Strain along [110] under uniaxial stress as a means of setting the band gap of BP (zinc blende)

The aim is to find, by calculation with HSE06 in PySCF 2.15.1, the strain along [110] under uniaxial stress for which the band gap of BP (zinc blende) equals 1.965 eV within 0.009 eV. For the structures themselves, a prior relaxation with PBEsol was used. Calculations are available at -1.5, -1, -0.5 and 0 % and at no other settings.

The search opens with a run at 0 %, which gives 2.155 eV. The first run was placed at one end of the range of settings, and its result came out too high. Only settings on one side are left to try, so the search moves to -0.5 %, which gives 2.095 eV. Fitting a straight line to the last two runs gives an estimate of about -1.58 % for the target. With -1.5 % as the nearest available setting, the result is 1.969 eV. With this result inside the tolerance, the search stops here, having taken three runs.